**Search among crystals with the half-Heusler structure that contain tin for a target density**

This report covers a search among 8 crystals with the half-Heusler structure that contain tin for a density of 8.22 g/cm³ within 0.05 g/cm³. Each candidate is calculated separately with r2SCAN+rVV10 in VASP. For guidance, the mean atomic mass of each candidate is known and tabulated here.

\begin{tabular}{lr}
\hline
candidate & mean atomic mass (u) \\
\hline
InCuSn & 99 \\
ScPdSn & 90 \\
LaPdSn & 121 \\
InAuSn & 144 \\
CePdSn & 122 \\
LiInSn & 80 \\
InNiSn & 97 \\
YPdSn & 105 \\
\hline
\end{tabular}

Guiding rule, from earlier results for crystals with the half-Heusler structure that contain tin: the mean atomic mass and the density mostly rise together, so a higher mean atomic mass points to a higher density.

1. First candidate: InAuSn. Calculated density: 9.94 g/cm³.
2. Above target. The next candidate, LaPdSn, has a lower mean atomic mass of 121 u and returns 7.58 g/cm³.
3. A straight line through the two latest points meets the target near a mean atomic mass of 127 u, so CePdSn (122 u) is chosen. Result: 8.22 g/cm³.

That matches the target of 8.22 g/cm³, so this crystal is the one sought. The search is complete after three runs.